A crystal with a c-axis phonon-limited resistivity at 300 K of 170 μΩ cm within 1 μΩ cm is sought among 13 crystals of three elements. The calculations, performed one candidate at a time, employ PBEsol in the unnamed plane-wave code.

For each candidate, the Drude plasma energy has been determined in earlier calculations. These values are collected below.

```
candidate  structure  Drude plasma energy (eV)
LaGa3Pt         I4mm                       4.5
Mg2Ni3B         R-3m                       4.0
PdPtSn2        P-3m1                       7.2
Ti2GaC          R-3m                       3.9
Ta2NbC3        P-3m1                       7.5
VMo2N3           R32                       6.1
TiMoN         I4_1md                       3.2
Nb2GaC          R-3m                       4.9
V2GaC           R-3m                       4.1
TaWMo           I4mm                       7.0
TiTaMo          P3m1                       5.0
NbVC2           R-3m                       5.4
NiRuSi2         P4mm                       3.2
```

As earlier results for crystals of three elements show, candidates whose Drude plasma energy is higher usually have a c-axis phonon-limited resistivity at 300 K that is lower. The search is steered by this trend. The search starts with NbVC2, which gives 33 μΩ cm. The value lies below the target. The next candidate, TiMoN, has a lower Drude plasma energy of 3.2 eV and gives 170 μΩ cm. With this result, the desired crystal has been found after two runs in total.